Using PET-OMat-S in UPET, we determine at which share of Nb replaced by Ta the lattice parameter c of NbW (Amm2) comes to 7.066 Å, within 0.002 Å. For this question, results exist at 0, 16.7, 66.7, 83.3 and 100 % only.

At 66.7 %, the starting point, the result is 7.078 Å. That lies too high. To learn which way the value moves, a second run is made at 0 %. It gives 7.096 Å. The last step went the wrong way, so the next run is on the other side, at 100 %. It gives 7.057 Å. The last two results, joined by a straight line, reach the target at about 77 %. Taking the nearest available setting, 83.3 %, gives 7.067 Å. This is within the tolerance, so the search ends here.